This section describes how I searched 12 crystals of two elements for a minimum direct gap of 3.0 eV (within 0.2 eV), computing the minimum direct gap for each candidate in turn with GLLB-SC in GPAW. Prior to these calculations, the crystal structures were relaxed with r2SCAN+rVV10. For all candidates, the mean atomic mass is known beforehand. The values are listed below.

<table>
<tr><th>candidate</th><th>mean atomic mass (u)</th></tr>
<tr><td>Se2C (Pa-3)</td><td>56.7</td></tr>
<tr><td>HC (P-3m1)</td><td>6.5</td></tr>
<tr><td>CO2 (rutile)</td><td>14.7</td></tr>
<tr><td>GeO (P4/nmm)</td><td>44.3</td></tr>
<tr><td>AlN (P6_3/mmc)</td><td>20.5</td></tr>
<tr><td>TlF (Pbcm)</td><td>111.7</td></tr>
<tr><td>PbO (P4/nmm)</td><td>111.6</td></tr>
<tr><td>BN (P-6m2)</td><td>12.4</td></tr>
<tr><td>PbI2 (CdI2 type)</td><td>153.7</td></tr>
<tr><td>SnO (Pmn2_1)</td><td>67.4</td></tr>
<tr><td>MgI2 (CdI2 type)</td><td>92.7</td></tr>
<tr><td>PbTe (Cmcm)</td><td>167.4</td></tr>
</table>

Earlier results for crystals of two elements show that those with a higher mean atomic mass mostly have a smaller minimum direct gap. I used this to guide the choice of the next candidate.

1. The minimum direct gap of HC, the first candidate, is 5.9 eV.
2. Since the result exceeds the target, the next candidate has a higher mean atomic mass. I took SnO (67.4 u) and obtained 3.1 eV.

That is within the tolerance of the target, and I stopped the search at this crystal.